**Biaxial strain in its plane required for a given minimum direct gap of GaS (single layer)**

Calculations with PBEsol in FLEUR determine which biaxial strain in its plane brings the minimum direct gap of GaS (single layer) to 1.491 eV, within 0.050 eV. All calculations start from structures relaxed earlier with PBE. For this search, runs are limited to 0, +1.5, +3 and +4.5 %.

At 0 %, the first calculation yields 2.440 eV. The first run used the outermost setting and gave a value that is too high. Only settings on one side remain, so the next run uses +1.5 %. It gives 2.097 eV. The last two runs define a straight line that meets the target at about +4.2 %. At +4.5 %, the nearest setting available, the result is 1.508 eV. This is within the tolerance of the target, and the search stops after three runs.